Question: which of the 10 crystals of three elements has a band gap of 0.7 eV, within 0.1 eV? The band gap is calculated with HSE06+D3(BJ) in VASP 6.6.1, one candidate at a time. Before these calculations, the structures had been relaxed with LDA.

Known in advance, the mean atomic mass of every candidate:

| candidate | mean atomic mass (u) |
|---|---|
| SrAgAs (P6_3/mmc) | 90.1 |
| Cd4Te3Se (P-43m) | 113.9 |
| Mg4Te3Se (P-43m) | 69.9 |
| InAlSb2 (P-4m2) | 96.3 |
| InAlN2 (Cm) | 42.5 |
| Cd8SeS7 (P3m1) | 75.2 |
| Ca2TeS (P-6m2) | 60.0 |
| Cd2TeS (P3m1) | 96.1 |
| Pb4Te3Se (P-43m) | 161.3 |
| Si2GeN4 (Pm) | 26.4 |

In earlier results for crystals of three elements, the band gap is mostly smaller where the mean atomic mass is higher. This is used to select among the candidates.

The first candidate is Si2GeN4. Its band gap: 5.4 eV. The result exceeds the target. Next: Pb4Te3Se, whose mean atomic mass is higher (161.3 u). Result: 0.7 eV. This crystal is the one sought, and the search ends.